I looked for the pressure at which LiInO (P4_222) has a volume per atom of 15.557 Å³, within 0.090 Å³. The runs used PBE in SIESTA 5.4.2. Keep in mind that the settings are limited to 0, 2, 4, 6 and 8 GPa.

At 0 GPa, the result was 17.529 Å³.

The value is too high. From physics, pressure lowers the volume per atom. So the next run uses 4 GPa. The result is 16.252 Å³.

A linear estimate from the last two runs puts the target near 6.2 GPa. I used 6 GPa, the closest setting available. The result was 15.766 Å³.

The step helped but fell short. So I went further, to 8 GPa. That gave 15.336 Å³.

6 GPa and 8 GPa are neighbours among the settings. The target of 15.557 Å³ lies between their results, but neither is within the tolerance. The closest is 6 GPa, with 15.766 Å³. A straight line between the two reaches the target at about 7.0 GPa.